## Share of K replaced by Rb as a control on the volume per atom of KF (rock salt)

Using r2SCAN in the unnamed code, we look for the share of K replaced by Rb that brings the volume per atom of KF (rock salt) to 18.73 Å³, allowing a tolerance of 0.20 Å³. It should be kept in mind that the calculations were restricted to 0, 16.7, 66.7, 83.3 and 100 %.

At 16.7 %, the initial run returns 19.40 Å³.

Being above the target, this result calls for a second run to fix the direction. At 66.7 %, the value is 21.20 Å³.

The last step went the wrong way, so the next run is on the other side, at 0 %. It gives 18.80 Å³.

With the result now inside the tolerance, the search ends. It required three runs in all.